**Finding the biaxial strain in the (0001) plane at which C (P6_3/mmc) reaches a target volume per atom**

Which biaxial strain in the (0001) plane gives C (P6_3/mmc) a volume per atom of 8.934 Å³, within 0.020 Å³? Runs with optB88-vdW in SIESTA are carried out until this is settled. Only the settings -1, -0.5, 0, +0.5 and +1 % can be used in the calculations.

We begin at 0 % and obtain 8.719 Å³. The value obtained so far is too low. Since stretching a crystal usually gives it more volume, the next run uses +1 %, which gives 8.933 Å³. This agrees with the target of 8.934 Å³ within the tolerance, which concludes the search after two runs.